Which of 11 crystals of three elements has a transverse speed of sound of 2.11 km/s, to within 0.08 km/s? We calculate the transverse speed of sound one candidate at a time with PET-OMat-S in UPET 0.3.1. The mean nearest-neighbour distance of each candidate is known from previous calculations and is given in the table.

| candidate | mean nearest-neighbour distance (Å) |
|---|---|
| Li2InSb (P4/mmm) | 2.98 |
| Cu2AgPt (Pmm2) | 2.66 |
| CoNiPd2 (Pmmm) | 2.64 |
| TaMoC2 (P-3m1) | 2.23 |
| Fe2NiPt (Cmmm) | 2.60 |
| CaTi2S4 (Imma) | 2.42 |
| Ta2VMo3 (P4/mmm) | 2.74 |
| Ti4Fe3Co (Im-3m) | 2.56 |
| Al3AsP2 (Imm2) | 2.40 |
| Ti4FeCo3 (Im-3m) | 2.57 |
| HfPtSi2 (Pmn2_1) | 2.59 |

Among crystals of three elements, a larger mean nearest-neighbour distance has in earlier results mostly gone with a lower transverse speed of sound, and we use this to pick the next candidate.

Our first choice is Al3AsP2, with a result of 3.98 km/s. We need a lower value, so we choose Li2InSb with its larger mean nearest-neighbour distance of 2.98 Å. It gives 1.90 km/s. We need a higher value, so we choose Ta2VMo3 with its smaller mean nearest-neighbour distance of 2.74 Å. It gives 2.06 km/s. This crystal is the one we were looking for.